### Finding the pressure that gives Cu2Se (Pn-3m) a chosen density

The task: find the pressure at which Cu2Se (Pn-3m) has a density of 5.00 g/cm³, within 0.02 g/cm³. We calculate with r2SCAN in the unnamed plane-wave code. We treat the settings as a discrete list: 0, 1.5, 3 and 4.5 GPa. A run at any value outside this list is not possible.

Our first setting is 0 GPa. It gives 4.93 g/cm³. So far the result is too low. We know that pressure raises the density. This points us to 1.5 GPa, and the run there gives 5.05 g/cm³. The search ends without a match. Between the neighbouring settings 0 GPa and 1.5 GPa the result crosses 5.00 g/cm³, yet both miss the tolerance. 1.5 GPa gives the nearest value, 5.05 g/cm³, and the crossing lies at about 0.9 GPa by linear interpolation.